The following runs, performed with PBE+D3(BJ) in VASP 6.6.1, seek the biaxial strain in the (0001) plane that brings the maximum zone-centre phonon frequency without LO shift of MoSeS (P6_3mc) to 428 cm⁻¹, with a tolerance of 1 cm⁻¹. Calculations are available only at the following settings: 0, +0.75, +1.5 and +2.25 %.

At +1.5 %, the initial calculation yields 431 cm⁻¹.

The value is too high, and one run alone does not indicate how the setting should change. A second calculation at +2.25 % yields 428 cm⁻¹. The deviation from the target is within the tolerance, and the search stops here.